### Searching crystals that contain germanium for a target minimum direct gap

Which of 11 crystals that contain germanium has a minimum direct gap of 0.91 eV, within 0.08 eV? Candidates are calculated one at a time with optB86b-vdW using VASP 6.6.1. Each candidate has a known mean atomic mass. These values are listed here.

| candidate | mean atomic mass (u) |
|---|---|
| Hf2SiGeO8 (Cmm2) | 48.81 |
| Ge2TeS (R3m) | 76.23 |
| Si5Ge3 (Pm) | 44.79 |
| GeS (R3m) | 52.34 |
| SiGe2 (I4_1/amd) | 57.78 |
| SiGe2 (P-3m1) | 57.78 |
| GeSnP2 (R3m) | 63.32 |
| GeC (P6_3/mmc) | 42.32 |
| Ge4TeSeS2 (Pm) | 70.15 |
| Si2Ge (C2/m) | 42.93 |
| GeO2 (P6_222) | 34.88 |

The choice of candidate relies on earlier results for crystals that contain germanium. In those results, the minimum direct gap is mostly smaller where the mean atomic mass is higher.

The first crystal tried is Ge2TeS, with a minimum direct gap of 0.56 eV.

The value falls short of the target. The search moves to a lower mean atomic mass. Ge4TeSeS2 has 70.15 u and gives 0.70 eV.

A straight line through the last two results puts the target at a mean atomic mass of about 61.03 u. Of the crystals left, GeSnP2 comes nearest, with 63.32 u. It gives 0.88 eV.

This crystal meets the target. No further candidates were checked.